The density of Ba2TiSnO6 (Fm-3m) is to be brought to 6.738 g/cm³, within 0.007 g/cm³, by choosing the strain along [110] under uniaxial stress. PET-MAD-S 1.6 calculations in UPET are used. Calculations are available only at -3, -2, -1 and 0 %.

The search starts at 0 %. This gives 6.647 g/cm³. The result so far was too low. Since stretching a crystal usually lowers its density, the next run used −2 %. It gave 6.720 g/cm³. The step went in the right direction but fell short. At −3 %, further along, the value is 6.755 g/cm³. Between the neighbouring settings −3 % and −2 %, the result crosses the target of 6.738 g/cm³. Both results remain outside the tolerance. Of the two, −3 % comes closest, with 6.755 g/cm³. By a straight line, the target would be reached at about −2.5 %.